Task: among 11 crystals that contain oxygen, find one whose Debye temperature is 276.78 K, within 10.00 K. Candidates are computed one after another. We use PET-MAD-S 1.6 in UPET.

The mean atomic mass is known for all candidates. The table gives it.

| candidate | mean atomic mass (u) |
|---|---|
| BaSrTi2O6 (Fm-3m) | 41.67 |
| Ba3TiSn2O9 (P-3m1) | 56.08 |
| Sr3P2O8 (R-3m) | 34.83 |
| SrWO4 (I4_1/amd) | 55.91 |
| CoPdSeO (R3m) | 65.08 |
| TcO3 (ReO3 type) | 36.25 |
| Ba2TaBiO6 (Fm-3m) | 76.06 |
| CdO (zinc blende) | 64.20 |
| Ru3WO8 (Pmmm) | 51.25 |
| Zn4TeO7 (F-43m) | 41.76 |
| MgO (wurtzite) | 20.15 |

We limit the rule to crystals that contain oxygen. For these, earlier results show that a higher mean atomic mass mostly means a lower Debye temperature. The next candidate is chosen accordingly.

The first calculation is for Zn4TeO7. It yields 359.19 K. The value is too high. We choose SrWO4, whose mean atomic mass is higher, at 55.91 u. It returns 270.73 K. This matches the target of 276.78 K. The crystal sought is found after two runs.